Among 15 cadmium-doped crystals, we are looking for a change in volume per atom of 3.53 %, within 0.20 %, calculating one candidate after another with PET-OMat-S in UPET. Earlier calculations already give the distance to the site's neighbours of each candidate, listed below.

| candidate | crystal structure | defect | mean distance to neighbours (Å) |
|---|---|---|---|
| AlGaIn2N4 | I-4 | Cd-doped, cell of 32 atoms | 2.2281 |
| NaMo3S3 | P6_3/m | Cd-doped, cell of 28 atoms | 3.3402 |
| AlGaO3 | R3c | Cd-doped, cell of 40 atoms | 2.2700 |
| AlGa3In4N8 | Cm | Cd-doped, cell of 32 atoms | 2.2456 |
| Y2ScGaN4 | R3m | Cd-doped, cell of 32 atoms | 2.3901 |
| GaInO3 | P6_3/mmc | Cd-doped, cell of 30 atoms | 2.2125 |
| YSc2Ga2N5 | R-3m | Cd-doped, cell of 30 atoms | 2.3661 |
| GaInTe2 | I4/mcm | Cd-doped, cell of 32 atoms | 2.8700 |
| Li2Ta2PbO7 | I4/mmm | Cd-doped, cell of 24 atoms | 2.2351 |
| Cu8Ag3AuSn4 | Cm | Cd-doped, cell of 32 atoms | 2.8963 |
| Zr2InC | P6_3/mmc | Cd-doped, cell of 32 atoms | 3.2835 |
| InAg6Sn | P4/mmm | Cd-doped, cell of 32 atoms | 2.9916 |
| MgSe | zinc blende | Cd-doped, cell of 54 atoms | 2.6758 |
| ZrZn2 | cubic Laves | Cd-doped, cell of 24 atoms | 2.6936 |
| Al6Ag | R-3 | Cd-doped, cell of 28 atoms | 2.9256 |

We lean on earlier results for cadmium-doped crystals, in which a larger distance to the site's neighbours mostly goes together with a smaller change in volume per atom. First up is Cd-doped ZrZn2, with a change in volume per atom of 1.79 %. The value is too low, so we went for Cd-doped AlGaIn2N4, which has a smaller distance to the site's neighbours of 2.2281 Å. It gives 2.41 %. To bring the value up to the target, we chose a crystal with a smaller distance to the site's neighbours, namely Cd-doped GaInO3 at 2.2125 Å. The result is 3.66 %. This is the one we were looking for, found after three runs.